Determination of the pressure that gave Al (fcc) the wanted lattice parameter a

The objective was a lattice parameter a of 4.0214 Å (tolerance 0.0050 Å) for Al (fcc), adjusted through the pressure. Runs were done in LAMMPS 22 Jul 2025 with EAM. Runs were possible only at 0, 1.5, 3, 4.5 and 6 GPa.

Run one was done at 0 GPa and gave 4.0500 Å. The last result was too high. The next setting, 3 GPa, was chosen on the side indicated by the fact that pressure usually shortens the lattice parameters. It gave 3.9993 Å.

A linear estimate from the last two results put the target at about 1.7 GPa. The run was made at 1.5 GPa, the closest setting, and gave 4.0244 Å. This was within the tolerance, and the search ended after three runs.

The runs described above are listed below in the order in which they were carried out.

| pressure (GPa) | a (Å) |
|---|---|
| 0 | 4.0500 |
| 3 | 3.9993 |
| 1.5 | 4.0244 |